Target: electron affinity of GeC (P6_3/mmc) equal to 3.939 eV (tolerance 0.080 eV). Varied: number of layers. Method: rev-vdW-DF2, VASP. Calculations are available only at 1, 2, 3 and 5 layers.

The first run, at 5 layers, gives 4.574 eV. The search started at an end of the setting range. That run gave a value above the target, so the remaining candidates all lie on one side of it. 3 layers is next and gives 4.347 eV. Continuing in the same direction, the run at 1 layer gives 2.960 eV. The target lies between the results at 1 layer and 3 layers. The next run, at 2 layers, gives 3.987 eV. This is within the tolerance, and the search ends.